I sought the biaxial strain in the (110) plane at which the mean nearest-neighbour distance of Cu3SbSe4 (I-42m) reaches 2.3967 Å within 0.0010 Å, using PET-OMAD-S calculations in UPET. Calculations can be carried out only at the following settings: -2.25, -1.5, -0.75 and 0 %.

I began at 0 % and obtained 2.4035 Å.

It is known that stretching a crystal usually moves its atoms apart. As my value so far was too high, I moved to -0.75 %, where the calculation gave 2.3967 Å. This is close enough to 2.3967 Å to fall within the tolerance, so no further runs were needed.